Among 14 crystals of space group P6_3mc, a crystal with a net spin moment per atom of 0.666 μB, within 0.040 μB, is sought. Candidates are calculated one after the other with PBE in VASP. Values of volume per atom from earlier calculations are given below for each candidate.

\begin{tabular}{lr}
\hline
candidate & volume per atom (Å³) \\
\hline
Mn4CrIn & 12.8 \\
SrMnS3 & 20.9 \\
Na6CrAs4 & 24.8 \\
Y3Cr3Co5Sn4 & 17.8 \\
Li2MnMo3O8 & 10.9 \\
La4MnS6O & 22.4 \\
Y8MnGa3 & 25.6 \\
Y3Ga3Fe8Sn & 16.2 \\
La8Al3Ni & 29.5 \\
GdCuSn & 22.3 \\
ScTaFe4 & 13.5 \\
Li2Fe3TeO8 & 10.8 \\
Y8In3Co & 27.5 \\
HfTaFe4 & 13.5 \\
\hline
\end{tabular}

Among crystals of space group P6_3mc, a larger volume per atom has mostly been found together with a smaller net spin moment per atom in earlier results. The choice of the next candidate is guided by this.

A first calculation was made for Y3Ga3Fe8Sn, giving 0.874 μB. That is too high, so the next candidate should have a larger volume per atom: SrMnS3, with a volume per atom of 20.9 Å³. It gives 0.592 μB. The linear estimate based on the last two results is a volume per atom of about 19.7 Å³. Since Y3Cr3Co5Sn4, with 17.8 Å³, comes nearest among the remaining candidates, it was chosen, and 0.649 μB was found. Since this crystal meets the target, it is taken as the result of the search, which required three runs.